The aim is a density of 12.3 g/cm³ for V (bcc), within 0.7 g/cm³. The share of V replaced by W required is searched for with PBEsol in VASP. Calculations are available for 0, 25, 50, 75 and 100 % only.

The first calculation, at 0 %, results in 6.5 g/cm³. A value that is too low was obtained in the first run, which used the extreme setting. Only one side is therefore left, and 50 % is run next, giving 13.7 g/cm³. Since the target is bracketed by the runs at 0 % and 50 %, the next run is made at 25 %, between the two. It yields 10.3 g/cm³. Neither 25 % nor 50 %, adjacent among the available settings, gives a result within the tolerance, although the target of 12.3 g/cm³ lies between them. The closest result, 13.7 g/cm³, is obtained for 50 %. The target would be reached at about 40 % on a linear estimate.

The complete sequence of runs is given in the table below.

| share replaced (%) | density (g/cm³) |
|---|---|
| 0 | 6.5 |
| 50 | 13.7 |
| 25 | 10.3 |